The aim of this part is to find the share of O replaced by S at which the lattice parameter c of ZrTi3O8 (Cm) reaches 9.7598 Å, to within 0.0100 Å, using PBEsol calculations in VASP 6.6.1. Only the settings 0, 12.5, 87.5 and 100 % were available for the runs.

The search begins at 0 %, where the result is 7.6492 Å. A value below the target was obtained in the first run, which used a setting at one end of the range. The search is therefore continued on the one remaining side, with 87.5 %. The result is 9.7567 Å. Since this result lies within the tolerance, the search was complete after two runs.